For NaLaCd4P4 (P2/m), the share of Cd replaced by Zn was sought at which the density equalled 5.313 g/cm³ to within 0.040 g/cm³. The runs used PBEsol in VASP. Runs were possible only at the following settings: 0, 25, 50, 75 and 100 %.

The first run, at 100 %, gave 4.768 g/cm³. A value that was too low came from the first run, which had used the setting at the end of the range. The search therefore continued with 75 % on the only side left, and this run gave 4.976 g/cm³. Following a straight line through the last two points, the target was expected at about 34 %. The next run, at 25 %, gave 5.295 g/cm³. The tolerance was met at this point, and the search ended.

All runs were recorded in the following table in the sequence in which they were made.

| share replaced (%) | density (g/cm³) |
|---|---|
| 100 | 4.768 |
| 75 | 4.976 |
| 25 | 5.295 |